Here is the search for a longitudinal speed of sound of 6.270 km/s, within 0.200 km/s, among 17 crystals of four elements. Each candidate was calculated in turn with MACE-MPA-0 in MACE 0.3.16. The table below collects the mean nearest-neighbour distance of the candidates from earlier calculations.

| candidate | structure | mean nearest-neighbour distance (Å) |
|---|---|---|
| Sc2AlInSe6 | R3 | 2.608 |
| TiSiPb2O6 | Fm-3m | 2.045 |
| Ti3TaNbRu5 | Pm | 2.670 |
| LaIn2BiO6 | P-3m1 | 2.195 |
| HfSi2SnO8 | I-4m2 | 1.723 |
| Al3Ga3As2P4 | Cm | 2.400 |
| V3CrMoN5 | P3m1 | 2.067 |
| Li2MnCoP2 | P-4m2 | 2.363 |
| Mg2ZrHfO6 | P4/mmm | 2.168 |
| SrTaZn4Sb4 | P2/m | 2.769 |
| ScHf5FeSb2 | Amm2 | 2.787 |
| ZrHf2C2N | P-3m1 | 2.289 |
| Li2TaAsO6 | R3 | 1.906 |
| KNa7B4O10 | P1 | 1.746 |
| Ga4SbAs2P | Pmm2 | 2.456 |
| HgSnPb2Te4 | P2/m | 3.164 |
| BaLa2ZrO6 | P2_1/c | 2.231 |

To choose, I relied on what earlier results show for crystals of four elements: where the mean nearest-neighbour distance is larger, the longitudinal speed of sound is mostly lower.

The first candidate was Ti3TaNbRu5, and its longitudinal speed of sound came out as 5.340 km/s.

That is too low, so the next candidate needed a smaller mean nearest-neighbour distance: Al3Ga3As2P4, with 2.400 Å. It gave 6.208 km/s.

Since this is within the tolerance, this crystal is the answer, found after two runs.